For NaCl (rock salt), the uniaxial strain along z is varied until the pressure is within 0.04 GPa of -0.13 GPa. The runs use PBE in the unnamed plane-wave code. No runs can be made at settings other than -3, -2.5, -2, -1, +0.5, +1, +2, +2.5 and +3 %.

A first run at +2.5 % yields -0.51 GPa. The next run uses +1 % and gives -0.22 GPa. It was chosen because the value so far is too low and stretching a crystal lowers the pressure in it. The last two runs define a straight line that meets the target at about +0.53 %. Running at the nearest available setting, +0.5 %, gives -0.11 GPa. This is within the tolerance, and the search ends here.